This section describes a search for the share of Mo replaced by W at which the calculated formation energy of TiFe8Mo3 (P3m1) equals -0.228 eV/atom within 0.001 eV/atom. All runs used LDA as implemented in VASP 6.6.1. Runs are available at 0, 33.3, 66.7 and 100 % and at no other settings.

We began at 66.7 %, which yields -0.241 eV/atom. The value is too low. A further run at 0 % was needed to determine the direction of the trend, and gives -0.228 eV/atom. As this falls within the tolerance, the search stops, having taken two runs in total.